**Finding the thickness of a film with (110) faces at which InP (zinc blende) has the desired mean nearest-neighbour distance**

For InP (zinc blende), the thickness of a film with (110) faces is sought at which the mean nearest-neighbour distance equals 2.548 Å to within 0.003 Å. The calculations use MACE-MPA-0 in MACE. Runs can be carried out at the following settings only: 4.2, 8.3, 12.5 and 16.6 Å.

The first run, at 4.2 Å, gives 2.508 Å.

Since the first run was made at an extreme setting and returned a value that was too low, the search can continue in one direction only. The next run used 12.5 Å and gave 2.550 Å.

The target is 2.548 Å, and this result falls within the tolerance. The search ends after two runs.